### Which of the crystals that contain manganese has the required transverse speed of sound

The aim is to find, among 8 crystals that contain manganese, one with a transverse speed of sound of 3.00 km/s to within 0.05 km/s. Each candidate was calculated in turn with MACE-MPA-0 in MACE 0.3.16.

Previous calculations provide the mean nearest-neighbour distance for every candidate, listed below.

| candidate | structure | mean nearest-neighbour distance (Å) |
|---|---|---|
| MnAsPO6 | P312 | 1.805 |
| MnNi9PtRu | P4mm | 2.533 |
| Mn3FeRu12 | Im-3m | 2.664 |
| MnFeCoPt | P4mm | 2.534 |
| Mn2NiAg | P4/mmm | 2.611 |
| Mn2GaCo4Si | R-3m | 2.407 |
| Mn3Cu2AuSn2 | Pm | 2.695 |
| Mn3FeGe4 | R3 | 2.398 |

Among earlier results for crystals that contain manganese, those with a larger mean nearest-neighbour distance mostly have a lower transverse speed of sound, which guides the choice here.

Starting with Mn3Cu2AuSn2, we obtain 1.85 km/s. The result is below the target, so we moved to Mn3FeGe4, whose mean nearest-neighbour distance is smaller at 2.398 Å. It gives 3.00 km/s. This crystal matches the target of 3.00 km/s, and the search stops.